# SnSiO4 (Cmmm): finding the strain along [100] under uniaxial stress that gives a chosen minimum direct gap

For SnSiO4 (Cmmm), the minimum direct gap depends on the strain along [100] under uniaxial stress. Runs with G0W0@PBE in VASP are used to find where it equals 4.31 eV, within 0.02 eV. The crystal structures had been relaxed beforehand with a different method, PBEsol. Only the settings -1.6, -0.8, 0, +0.8 and +1.6 % can be computed.

At 0 %, the calculation yields 4.14 eV.

This is too low. One run does not show which way to go, so a second run follows at +1.6 %. It gives 3.97 eV.

By a linear estimate, the target lies at about -1.60 %. The closest setting we can use is -1.6 %, which gives 4.31 eV.

The tolerance is satisfied. The search therefore ends.